Selecting among crystals of four elements by maximum zone-centre phonon frequency without LO shift

Which of 11 crystals of four elements has a maximum zone-centre phonon frequency without LO shift of 1308.02 cm⁻¹, within 30.00 cm⁻¹? We answer this by calculating the maximum zone-centre phonon frequency without LO shift of one candidate after another with MACE-MPA-0 in MACE 0.3.16.

The table below gives the known mean atomic mass for every candidate.

| candidate | structure | mean atomic mass (u) |
|---|---|---|
| Mg2NbGeO6 | R3 | 31.01 |
| ZnSi2GeN4 | I-4 | 31.28 |
| ZrPtSiP | P4/nmm | 86.34 |
| SrZrAg2Sn2 | R3m | 105.33 |
| ScIn2BiO6 | P-3m1 | 57.96 |
| SrTiNi2Sb2 | R3m | 82.73 |
| Y3Sc2In3O12 | R3 | 44.65 |
| Mg2ScNbO6 | P4/mmm | 28.25 |
| Mn2Fe3Ni3Pt4 | Amm2 | 102.82 |
| KNa7B4O10 | P1 | 18.33 |
| InCuSO | Pmm2 | 56.61 |

Earlier results for crystals of four elements link a higher mean atomic mass to a lower maximum zone-centre phonon frequency without LO shift in most cases, and the candidates are chosen accordingly.

As the first candidate, ZrPtSiP has a maximum zone-centre phonon frequency without LO shift of 266.30 cm⁻¹. Since the result falls short of the target, the next candidate has a lower mean atomic mass. This is KNa7B4O10 (18.33 u), which gives 1300.59 cm⁻¹. It is the crystal that was looked for, and the search ends here.